This memo records a search for the pressure at which LiGa2Pd (Heusler) reaches a lattice parameter a of 5.98 Å, give or take 0.01 Å. All runs use PET-OMat-S in UPET. I can run the calculation at 0, 5, 10 and 15 GPa and at no other setting.

A first calculation at 0 GPa yields 6.17 Å. Status: the value is too high. From physics, pressure usually shortens the lattice parameters. I therefore ran 10 GPa next, which returned 5.98 Å. This is close enough to the target of 5.98 Å, and the search ends after two runs.